Task: find the strain along [100] under uniaxial stress at which the mean nearest-neighbour distance of Cr2Al (I4/mmm) reaches 2.438 Å, within 0.001 Å. Calculations use r2SCAN in the unnamed plane-wave code. Calculations are restricted to the settings -2, -1, 0, +1 and +2 %.

The first run, at 0 %, gives 2.443 Å. Status: the value is too high. It is known that stretching a crystal usually moves its atoms apart. Setting −2 % lies on the side this indicates, and its result is 2.433 Å.

A straight line through the two latest points meets the target near −1.0 %, so −1 % is chosen. Result: 2.438 Å. This agrees with the target within tolerance, which ends the search.